Search over share of Te replaced by S for a chosen band gap in Ba2GeTe2Se2 (P2_1/m)

At which share of Te replaced by S does the band gap of Ba2GeTe2Se2 (P2_1/m) come to 1.640 eV, within 0.050 eV? Calculations with RPBE in GPAW are used to answer this. Before these calculations, the crystal structures were relaxed with r2SCAN. Calculations are available only at the following settings: 0, 25, 50, 75 and 100 %.

The first run, at 25 %, gives 1.204 eV.

This is too low, and one run does not show which way to move, so a second run is made at 50 %. It gives 1.338 eV.

This is closer, but not yet close enough, so 75 % is tried next, further in the same direction. It gives 1.642 eV.

This value is acceptable, being within the tolerance, and the search concludes with three runs in all.

Interpolated between the runs, the setting for exactly 1.640 eV is about 74.8 %.